SrBrF (P4/nmm): finding the thickness of a film with (100) faces that gives the wanted electron affinity

At what thickness of a film with (100) faces does the electron affinity of SrBrF (P4/nmm) reach 2.63 eV, within 0.03 eV? We answer this with rVV10 calculations in VASP 6.6.1. The geometry of each crystal was relaxed earlier, using r2SCAN. Keep the available settings in mind. They are 4.2, 6.3, 8.3 and 10.4 Å, and nothing in between.

First run: at 10.4 Å, we get 1.95 eV. The first run sat at one end of the settings, and the value was too low. There is nowhere to go but the other way. So the next run uses 8.3 Å, which gives 2.02 eV. That step went the right way, but not far enough. The next run is at 6.3 Å, further on. It gives 2.05 eV. The last step helped but did not reach the target. We go further, to 4.2 Å. It gives 2.64 eV. That is within the tolerance, so the search stops here.